Which of 9 crystals of space group R32 has an elastic constant C33 of 648.33 GPa, within 20.00 GPa? To find out, I calculated the elastic constant C33 of the candidates one at a time with PET-MAD-S 1.6 in UPET. The following table gives the mean nearest-neighbour distance of the candidates, taken from earlier calculations.

<table>
<tr><th>candidate</th><th>mean nearest-neighbour distance (Å)</th></tr>
<tr><td>TaW2N3</td><td>2.1948</td></tr>
<tr><td>Ti3W3Sb2</td><td>2.6270</td></tr>
<tr><td>Hf3W3Sb2</td><td>2.7183</td></tr>
<tr><td>TaRu11</td><td>2.6416</td></tr>
<tr><td>InAu5</td><td>2.9429</td></tr>
<tr><td>In4Se3S3</td><td>2.6322</td></tr>
<tr><td>TiNb5N6</td><td>2.1894</td></tr>
<tr><td>Ca3BBr3N2</td><td>2.2111</td></tr>
<tr><td>VW2N3</td><td>2.1360</td></tr>
</table>

In earlier results for crystals of space group R32, the mean nearest-neighbour distances and elastic constants C33 mostly move in opposite directions, a larger mean nearest-neighbour distance going with a lower elastic constant C33. I used this when choosing among the candidates.

1. The search began with Hf3W3Sb2, which gave 253.39 GPa.
2. To bring the value up, the next crystal needed a smaller mean nearest-neighbour distance. I took Ca3BBr3N2, with 2.2111 Å, and the result was 31.98 GPa.
3. The result for Ca3BBr3N2 moved away from the target, against the rule of thumb, so the mean nearest-neighbour distance is evidently not all that counts. I continued the search nonetheless. As the value was too low, I moved to VW2N3, whose mean nearest-neighbour distance of 2.1360 Å is smaller. It gave 655.01 GPa.

This is the crystal sought. The search took three runs in total.